The aim is to find the pressure at which GaAs (zinc blende) has a volume per atom of 22.76 Å³, to within 0.10 Å³. The runs use r2SCAN in the unnamed plane-wave code. Calculations can be done at 0, 0.9, 4.5 and 30 GPa and at no other setting.

A first run at 0.9 GPa comes out at 22.47 Å³.

The value so far is too low. Since pressure lowers the volume per atom, the next setting to try is 0 GPa. It gives 22.74 Å³.

This meets the target, and we stop.